To find out which pressure gives ScPdSb (half-Heusler) a minimum direct gap of 1.173 eV, within 0.006 eV, we carry out a series of optB88-vdW calculations in CP2K 2026.2. Calculations are available only at the following settings: 0, 1.5, 3 and 6 GPa.

Starting at 1.5 GPa, the result is 1.148 eV.
The value is below the target, but a single run does not show the direction, so we try 6 GPa next and obtain 1.226 eV.
From a linear estimate based on the last two runs, the target should be reached near 2.9 GPa. The closest setting we can use is 3 GPa, and it yields 1.172 eV.
With that, the target is met within the tolerance, and the search ends.